The question considered is which of 12 crystals that contain lithium reaches a Debye temperature of 324 K, with a tolerance of 20 K. The Debye temperature is computed candidate by candidate, with PET-OMAD-S in UPET. The mean atomic mass of each candidate is already known and is listed below.

```
candidate      structure  mean atomic mass (u)
LiCu3         Cu3Au type                  49.4
LiLa2Ag3            R-3m                 101.4
Na2LiSb           P6_3mc                  43.7
LiGaO2              R-3m                  27.2
LiInTe2            I-42d                  94.2
Li7Zn              P-6m2                  14.2
LiBr           rock salt                  43.4
Li4MgZn3As4        P-43m                  45.7
Li3AgBr4           Pm-3m                  56.0
Li2HgSiSe4          Aem2                  69.8
LiIn2AgTe4           I-4                 106.9
NaLiSi2Ge2N6          Cm                  26.3
```

Earlier results for crystals that contain lithium show that those with a higher mean atomic mass mostly have a lower Debye temperature. This guides the choice of the next candidate.

The first calculation, for LiInTe2, yields 164 K. Since the result is below target, Li2HgSiSe4 is chosen for its lower mean atomic mass of 69.8 u. It gives 187 K. Too low, so the search moves to a lower mean atomic mass. Li4MgZn3As4, with 45.7 u, gives 381 K. A linear estimate from the last two results places the target near a mean atomic mass of 52.8 u. The closest remaining candidate is Li3AgBr4, at 56.0 u, which yields 221 K. The straight line through the two most recent results reaches the target at a mean atomic mass of about 49.4 u. LiCu3, whose mean atomic mass of 49.4 u is nearest, yields 356 K. After five runs, the search is complete and has not found the wanted crystal. The interval from 49.4 u to 56.0 u is where its mean atomic mass is expected to lie, judging by the results so far and the search rule, yet no remaining candidate falls inside it. The value closest to the aim of 324 K was 356 K, obtained for LiCu3.